### Screening crystals that contain niobium by density

There are 10 crystals that contain niobium to choose from. We want one with a density of 8.190 g/cm³, give or take 0.200 g/cm³. We calculate one candidate at a time with MACE-MPA-0 in MACE 0.3.16.

Below is the known mean atomic mass for each candidate.

| candidate | mean atomic mass (u) |
|---|---|
| Ta2Nb3C2N3 (Amm2) | 70.7 |
| Ta5NbAs2P4 (Cm) | 105.9 |
| ZrNb2GeO8 (I-42m) | 39.8 |
| Na3NbO8 (I-42m) | 24.2 |
| TaNb2W3C5 (Cm) | 88.9 |
| TaNbAs3P (Cm) | 88.3 |
| Li2NbOsO6 (R3) | 39.3 |
| ZrHfTiNbO8 (Pmmm) | 44.9 |
| NbAl (R-3m) | 59.9 |
| TaNbGe2 (R-3m) | 104.8 |

The choice was guided by earlier results for crystals that contain niobium. In that group, those with a higher mean atomic mass mostly have a higher density.

The search begins with TaNbGe2. Its density is 9.742 g/cm³. The result is above the target. The next candidate should have a lower mean atomic mass. We choose TaNb2W3C5, at 88.9 u. It gives 12.466 g/cm³. The result for TaNb2W3C5 moved away from the target. This goes against the rule of thumb. So mean atomic mass is not all that counts. We continue the search. Since the result is too high, we look for a lower mean atomic mass. ZrHfTiNbO8 has 44.9 u. Its result is 6.059 g/cm³. Fitting a straight line to the last two results, we expect the target at a mean atomic mass of about 59.5 u. The best match left is NbAl, with 59.9 u. This gives 5.660 g/cm³. NbAl did not behave as expected. Its result is further from the target. This shows that mean atomic mass is not the only factor. We keep searching. Since the result is too low, we look for a higher mean atomic mass. TaNbAs3P has 88.3 u. Its result is 8.303 g/cm³. It meets the target within the tolerance. The search needed five runs to find this crystal.